**A search for work function among films with (100) faces**

This search uses rev-vdW-DF2 in CP2K to calculate the work function of 13 films with (100) faces, one at a time, until one comes to 5.088 eV within 0.060 eV. Earlier calculations already give the mean nearest-neighbour distance of each candidate:

\begin{tabular}{lrrr}
\hline
candidate & crystal structure & film & mean nearest-neighbour distance (Å) \\
\hline
PdPtSi2(100) & Pmn2\_1 & 3.5 Å & 2.451 \\
PtGe2(100) & – & 12 Å, Ge at the surface & 2.493 \\
Hf2Ge2SbP(100) & – & 8 Å, P at the surface & 2.684 \\
ZrTaWSi2Ge(100) & – & 8 Å, Zr at the surface & 2.677 \\
PtIrSi2(100) & Pmn2\_1 & 5.3 Å & 2.376 \\
Al2InAg3(100) & – & 7 Å, Al at the surface & 2.883 \\
Hf2Ge2SbAs(100) & – & 8 Å, As at the surface & 2.752 \\
AlGa2As2N(100) & I-4m2 & 5.7 Å & 2.219 \\
CuPt2Ge3(100) & – & 12 Å, Cu at the surface & 2.454 \\
Nb2Mo3(100) & C2/m & 13.0 Å & 2.648 \\
TaPtWSi2Ge(100) & – & 8 Å, Pt at the surface & 2.641 \\
Hf2Ta3(100) & C2/m & 13.8 Å & 2.798 \\
Hf2Nb3W3Si6Ge4(100) & – & 12 Å, Hf at the surface & 2.658 \\
\hline
\end{tabular}

Previous results for films with (100) faces point to a simple pattern. Where the mean nearest-neighbour distance is larger, the work function is mostly smaller, and the search follows that.

1. Candidate one is Al2InAg3(100), and it gives 4.516 eV.
2. Below target. Next is Hf2Ge2SbP(100), chosen for its smaller mean nearest-neighbour distance (2.684 Å), and it gives 4.585 eV.
3. Since the value falls short, we turn to PtGe2(100), with a smaller mean nearest-neighbour distance of 2.493 Å. The result is 4.897 eV.
4. By a straight line through the two latest points, the target corresponds to a mean nearest-neighbour distance of about 2.376 Å. We pick PtIrSi2(100), at 2.376 Å, and get 5.075 eV.

This is the crystal we were looking for, found after four runs.